At which pressure does ScHf5 (P-62m) reach a density of 11.590 g/cm³, within 0.020 g/cm³? We answer that by running PBE calculations in VASP 6.6.1. The runs are limited to 0, 1, 2, 3 and 4 GPa, with nothing in between.

The first run, at 0 GPa, gives 11.488 g/cm³. So far the result is too low. The physics helps here: pressure raises the density. Following that, we pick 2 GPa, which comes out at 11.716 g/cm³. If you draw a straight line through the last two points, it reaches the target near 0.9 GPa. So we go to 1 GPa, the closest available, and get 11.603 g/cm³. This is close enough to 11.590 g/cm³, within the tolerance, so the search is done after three runs.

Putting all of those runs in one place, in order, gives the following table.

```
pressure (GPa)  density (g/cm³)
0                        11.488
2                        11.716
1                        11.603
```